## Screening crystals that contain rhodium for a target density of states near the Fermi level

Among 9 crystals that contain rhodium, we look for a density of states near the Fermi level of 0.76 states/eV per atom, to within 0.02 states/eV per atom, running AM05 in VASP for one candidate after another.

Each candidate's mean atomic mass is known in advance and listed below.

\begin{tabular}{lrr}
\hline
candidate & structure & mean atomic mass (u) \\
\hline
RhGe & zinc blende & 88 \\
MnGaRh2 & Heusler & 83 \\
AlAgPtRh & Pmmm & 108 \\
RhIrW6 & Pm-3 & 175 \\
Ta6RhIr & Pm-3 & 173 \\
Al3Rh2Ru & P4/mmm & 65 \\
ZnRh2Ge3 & Fmm2 & 82 \\
CdRh2Ge3 & Fmm2 & 89 \\
MnRh2Ge & Heusler & 83 \\
\hline
\end{tabular}

Earlier results for crystals that contain rhodium show that those with a higher mean atomic mass mostly have a higher density of states near the Fermi level. This guides the choice.

The first candidate is RhIrW6, and its density of states near the Fermi level comes out as 0.99 states/eV per atom.

Too high. Turning to a lower mean atomic mass, the next candidate is AlAgPtRh (108 u), which gives 0.77 states/eV per atom.

With a result matching 0.76 states/eV per atom, this crystal is the one looked for. It took two runs.